Here we search among 9 films that contain sulfur for one with an ionisation energy of 6.1 eV, within 0.1 eV. Each candidate is calculated in turn with r2SCAN in VASP 6.6.1.

From earlier calculations, the mean nearest-neighbour distance of each candidate is already known, and the table below lists these values.

| candidate | crystal structure | film | mean nearest-neighbour distance (Å) |
|---|---|---|---|
| Cd2SeS(100) | Pmn2_1 | 4.3 Å | 2.4998 |
| RhSbS(001) | P2_13 | 9.0 Å | 2.4016 |
| GaInS3(100) | C2/m | 8.0 Å | 2.3558 |
| ZnCuTeS(11-20) | R3m | 7.6 Å | 2.3060 |
| CdPb4Te4S(11-20) | R3m | 6.6 Å | 2.8541 |
| AgGaS2(110) | I-42d | 6.1 Å | 2.2832 |
| Pb2SeS(100) | P4/nmm | 4.2 Å | 2.7720 |
| CsLuS2(11-20) | R-3m | 4.0 Å | 2.8203 |
| Li2SO4(001) | P2_1/c | 7.9 Å | 1.5906 |

Within films that contain sulfur, earlier results show the mean nearest-neighbour distances and ionisation energies mostly moving in opposite directions, with a larger mean nearest-neighbour distance usually meaning a lower ionisation energy. This is what guides our choice. Our first choice is Li2SO4(001). Its ionisation energy is 7.3 eV. Too high, so we move to a larger mean nearest-neighbour distance and try ZnCuTeS(11-20) (2.3060 Å). Its result is 5.4 eV. The result is below the target, so we pick a crystal with a smaller mean nearest-neighbour distance. AgGaS2(110), at 2.2832 Å, gives 6.2 eV. Its value matches the target of 6.1 eV within the tolerance, so this is the crystal the search was meant to find.